**Selection of a crystal from crystals of space group C2/m that contain silicon for a set formation energy**

A search was made among 8 crystals of space group C2/m that contain silicon for a formation energy of -0.451 eV/atom, within 0.030 eV/atom, with each candidate calculated in turn using PBEsol in GPAW. Values of the volume per atom for each candidate were available from earlier calculations and are listed in the following table.

| candidate | volume per atom (Å³) |
|---|---|
| Si3Ge | 20.761 |
| SrHfRu4Si4 | 16.208 |
| VMnSi4 | 11.932 |
| TaW3Si8 | 13.657 |
| Pt2W3Si4 | 14.292 |
| SiGeC | 14.306 |
| Cd3Os4Si3 | 14.851 |
| SiGe3O8 | 9.085 |

The choice of candidates was guided by earlier results for crystals of space group C2/m that contain silicon, in which the formation energy was mostly higher where the volume per atom was larger.

1. The search began with SiGeC, which gave a formation energy of 0.366 eV/atom.
2. Being too high, the result led to the choice of SiGe3O8, a crystal with a smaller volume per atom of 9.085 Å³, which yielded -1.989 eV/atom.
3. By a linear estimate from the two latest results, the target corresponds to a volume per atom of about 12.495 Å³. The closest remaining candidate, VMnSi4 at 11.932 Å³, yielded -0.503 eV/atom.
4. As the value fell short of the target, the next candidate was TaW3Si8, whose volume per atom was larger at 13.657 Å³. The result was -0.457 eV/atom.

The crystal was therefore the one sought, and the search concluded.